Which of the 14 crystals that contain niobium reaches a formation energy of -0.41 eV/atom, within 0.05 eV/atom, follows from calculations with PET-OMat-S in UPET 0.3.1, run for one candidate at a time. Each candidate already has a calculated mean nearest-neighbour distance from earlier work, listed here:

```
candidate   structure  mean nearest-neighbour distance (Å)
Ta2NbN3           P-6                                2.089
ZrNbSiC           R3m                                2.366
NbRu2Mo          P4mm                                2.605
TiNb2CrN4        P2/m                                2.122
ZrTa2Nb2N5        R3m                                2.213
NbW3Si7Ge          Cm                                2.636
TiNbCu         P4/nmm                                2.708
TaNb6N7           R-3                                2.156
NbW2SiGe5          Cm                                2.696
NbAlAgRu        I-4m2                                2.714
Hf5NbN6          C2/m                                2.234
Ta3Nb3P5C         R32                                2.315
NbAl3C4          Cmmm                                2.145
NbMoN2           R-3m                                2.185
```

Earlier results for crystals that contain niobium show that those with a larger mean nearest-neighbour distance mostly have a higher formation energy. This guides the choice of candidates.

NbW2SiGe5 comes first and gives -0.09 eV/atom.

That is too high, so the next candidate has a smaller mean nearest-neighbour distance: NbRu2Mo, with a mean nearest-neighbour distance of 2.605 Å. It gives 0.05 eV/atom.

With NbRu2Mo, the result drifts away from the target, so the rule based on the mean nearest-neighbour distance does not hold here. Since the value lies above the target, the search picks Ta3Nb3P5C, whose mean nearest-neighbour distance of 2.315 Å is smaller. It gives -0.41 eV/atom.

The crystal therefore fits the target, which ends the search.